So, for AlGa5In2N8 (P3m1): which biaxial strain in the (0001) plane brings its strain normal to the plane to −0.4 %, to within 0.1 %? We'll work it out with PET-OMAD-S, using UPET. Keep in mind that the choices are -1.6, -0.8, +0.8 and +1.6 %. We can't do a run at any other setting.

We start at −1.6 % and get 0.8 %.

We know that a crystal that is stretched in a plane usually gets thinner across it. With the current value too high, the sensible next step is +0.8 %, and that gives −0.4 %. That's within the tolerance of the target, so we can stop here.